Using SevenNet-0 in SevenNet 0.13.0, I looked for the strain along [100] under uniaxial stress at which the volume per atom of ZrTiCN (P4/mmm) equals 11.431 Å³ to within 0.010 Å³. The settings available to me were limited to -1.5, 0, +1.5 and +3 %.

The first calculation, at 0 %, comes out at 11.505 Å³. So far the value was too high. It is well established that stretching a crystal usually gives it more volume, so the next setting to try was -1.5 %, and it gave 11.431 Å³. Since this is within the tolerance, there was no need for another run.